Calculations with PBE+D3(BJ) in VASP are used to determine the biaxial strain in its plane at which GeSnSe2S2 (single layer) has an electron affinity of 5.67 eV, within 0.02 eV. Calculations are available only at -2.4, -1.2, 0, +1.2 and +2.4 %, so the question can be answered only for these settings.

The first run, at 0 %, gives 5.54 eV. This is below the target, and a single run does not show in which direction to move, so a second run is made at +2.4 %. It gives 5.68 eV. The result is close enough to the target value of 5.67 eV, so the search ends after two runs.